The biaxial strain in the (0001) plane at which Ga2TeSe (P6_3mc) reaches a target mean nearest-neighbour distance

The question here is which biaxial strain in the (0001) plane gives Ga2TeSe (P6_3mc) a mean nearest-neighbour distance of 2.5124 Å, to within 0.0010 Å. Calculations with rev-vdW-DF2, run in VASP, are used to answer it. The possible settings for a run are limited to -1.6, -0.8, 0, +0.8 and +1.6 %, so the answer has to be found among these values.

Run 1 is made at 0 %. It gives 2.5225 Å. So far the result is too high. It is known that stretching a crystal usually moves its atoms apart. The search therefore continues with -1.6 %, and the calculation returns 2.5117 Å. With this the target of 2.5124 Å is met within the tolerance, and the search is complete.